### Finding a crystal with a chosen band gap among crystals of space group P3m1

I look for a band gap of 4.16 eV, within 0.08 eV, among 9 crystals of space group P3m1. Each candidate is calculated separately with G0W0@PBEsol in VASP. Before computing the values, I relaxed the structures with PBEsol.

Each candidate with its known mean atomic mass:

<table>
<tr><th>candidate</th><th>mean atomic mass (u)</th></tr>
<tr><td>Ca2AsCl</td><td>47.63</td></tr>
<tr><td>Ca2PCl</td><td>36.65</td></tr>
<tr><td>ScAl2N3</td><td>23.49</td></tr>
<tr><td>CdZnS2</td><td>60.48</td></tr>
<tr><td>Ca2SbCl</td><td>59.34</td></tr>
<tr><td>Si5GeC6</td><td>23.76</td></tr>
<tr><td>GaInAsP</td><td>72.61</td></tr>
<tr><td>Ca2BiCl</td><td>81.15</td></tr>
<tr><td>GaInN2</td><td>53.14</td></tr>
</table>

Earlier results for crystals of space group P3m1 show that those with a higher mean atomic mass mostly have a smaller band gap. I use this to choose candidates.

1. CdZnS2 comes first. It gives 2.37 eV.
2. Too low a result was obtained, and the next candidate, Si5GeC6, was picked for its lower mean atomic mass of 23.76 u. Its result is 2.48 eV.
3. Below target. The next choice is ScAl2N3, with a lower mean atomic mass of 23.49 u, giving 4.17 eV.

So this is the one, and I stop here.